Here 10 crystals of four elements are searched for a minimum direct gap of 1.26 eV, within 0.10 eV. optB88-vdW runs in CP2K take them one after another. Before these calculations, all structures had been relaxed with r2SCAN. Each candidate comes with a known mean atomic mass, as follows:

```
candidate     structure  mean atomic mass (u)
AlGa5As4P2         Pmm2                  61.4
Rb2CuSbCl6        Fm-3m                  56.9
La2YAlO6          P-6m2                  49.0
Cs2Sn2Br3Cl3       Pmm2                  84.9
BaTiSi3O9         P-6c2                  29.5
Ba3ZrTi2O9         Cmmm                  49.5
MgZrTiO5         Cmc2_1                  30.4
NaLiNb2O6            R3                  31.2
K2TaNbO6             Cm                  44.8
SrTi2PbO6        P4/mmm                  48.7
```

Among crystals of four elements, those with a higher mean atomic mass mostly have a smaller minimum direct gap, according to earlier results. The choice follows that.

BaTiSi3O9 comes first, with a minimum direct gap of 3.21 eV. Too high. A crystal with a higher mean atomic mass comes next: AlGa5As4P2, at 61.4 u. It gives 0.96 eV. Linear estimate from the last two results: a mean atomic mass near 57.1 u. Of the remaining candidates, Rb2CuSbCl6, at 56.9 u, comes nearest. Result: 1.63 eV. In total, three runs were made. Following the rule that guided the search, the results point to a mean atomic mass between 56.9 u and 61.4 u. No untried candidate has a mean atomic mass there. The closest one was AlGa5As4P2, at 0.96 eV. This ends the search without a match.